## The band gap of Na3Y3Se5S (Cm) as a function of pressure

To determine the pressure that gives Na3Y3Se5S (Cm) a band gap of 2.226 eV (within 0.009 eV), I performed calculations with rSCAN in VASP 6.6.1. The crystal structures used here had previously been relaxed with r2SCAN. The available data are limited to the settings 0, 1, 2 and 4 GPa.

A first calculation at 0 GPa yields 2.318 eV.
I began at one end of the range of settings, and the result there was too high. All remaining candidates lie on the opposite side, so the second run uses 2 GPa. It gives 2.226 eV.
That is close enough to 2.226 eV, and the search is complete.